To identify the pressure giving a volume per atom of 20.2 Å³ (tolerance 0.1 Å³) for Zn2HgSn (F-43m), we performed PBEsol calculations in GPAW at several settings. Runs are available at 0, 1, 2, 3 and 4 GPa and at no other settings.

The first run, at 4 GPa, gives 19.1 Å³. Given that pressure lowers the volume per atom, and that the value found so far is too low, the search continues at 3 GPa. The result there is 19.3 Å³. As the value moved towards the target without reaching it, we went on to 2 GPa, where the result is 19.6 Å³. The last two values, joined by a straight line, point to about 0.0 GPa. Since 0 GPa is the closest available setting, it was used next and gives 20.2 Å³. As this falls within the tolerance, the search stops, having taken four runs in total.

For completeness, the calculations are collected in the following table in chronological order.

<table>
<tr><th>pressure (GPa)</th><th>volume per atom (Å³)</th></tr>
<tr><td>4</td><td>19.1</td></tr>
<tr><td>3</td><td>19.3</td></tr>
<tr><td>2</td><td>19.6</td></tr>
<tr><td>0</td><td>20.2</td></tr>
</table>